**Searching silicon interstitials in crystals that contain nitrogen for a target defect formation energy**

To identify which of 8 silicon interstitials in crystals that contain nitrogen has a defect formation energy of 3.69 eV within 0.10 eV, we calculate the candidates one at a time with PET-OMat-S in UPET.

For each candidate, the maximum shift of a host atom is known from earlier calculations and appears in the table below.

| candidate | crystal structure | defect | max. shift of a host atom (Å) |
|---|---|---|---|
| BaSi6N8O | Imm2 | Si interstitial, cell of 33 atoms | 0.59 |
| V2SiS2N2 | P-6m2 | Si interstitial, cell of 29 atoms | 0.48 |
| Mg2SiSnN4 | I-4 | Si interstitial, cell of 33 atoms | 0.71 |
| ZrSi2N4 | Pm | Si interstitial, cell of 29 atoms | 1.65 |
| Si2GeN4 | P2_1/m | Si interstitial, cell of 29 atoms | 2.37 |
| Si2Ge3SnN8 | Pm | Si interstitial, cell of 29 atoms | 0.99 |
| MgSiN2 | Pna2_1 | Si interstitial, cell of 33 atoms | 0.86 |
| Si2N2O | Cmc2_1 | Si interstitial, cell of 31 atoms | 0.55 |

Earlier results for silicon interstitials in crystals that contain nitrogen show that those with a larger maximum shift of a host atom mostly have a lower defect formation energy, and this trend guides the choice among the candidates.

1. We start with the Si interstitial in MgSiN2, whose defect formation energy comes out at 7.69 eV.
2. The value exceeds the target, and we choose the Si interstitial in Si2GeN4, whose maximum shift of a host atom is larger at 2.37 Å. It gives 3.64 eV.

The Si interstitial in Si2GeN4 meets the target with 3.64 eV, after two runs.